Results of the bulk modulus search over crystals of space group P-3m1 that contain nitrogen

To find which of 11 crystals of space group P-3m1 that contain nitrogen reaches a bulk modulus of 154.1 GPa (within 5.0 GPa), I calculated candidates one after the other using PET-OMat-S in UPET.

For each candidate, the mean nearest-neighbour distance is known from previous calculations:

| candidate | mean nearest-neighbour distance (Å) |
|---|---|
| TiNb2CN2 | 2.174 |
| Y2InN3 | 2.415 |
| LaAl2N3 | 2.190 |
| ZrAlN2 | 2.157 |
| Hf2TiCrN4 | 2.200 |
| HfTa2N3 | 2.224 |
| YSc2N3 | 2.311 |
| Fe2N3 | 1.701 |
| VCo2N3 | 2.018 |
| HfRuN2 | 2.235 |
| Nb4BP2N | 2.339 |

For crystals of space group P-3m1 that contain nitrogen, previous results suggest that the mean nearest-neighbour distance and the bulk modulus mostly move in opposite directions. Candidates with a larger mean nearest-neighbour distance should therefore have a lower bulk modulus, and I chose on that basis.

1. I started with LaAl2N3, which gave 160.4 GPa.
2. To bring the value down, I chose HfTa2N3, with a larger mean nearest-neighbour distance of 2.224 Å, and it gave 287.5 GPa.
3. The result for HfTa2N3 moved away from the target, against the rule of thumb, so the mean nearest-neighbour distance is clearly not all that counts. Since the result was too high, I moved to a crystal with a larger mean nearest-neighbour distance, Y2InN3 (2.415 Å), and got 151.2 GPa.

That matches the target of 154.1 GPa, so the search among the crystals ended here after three runs.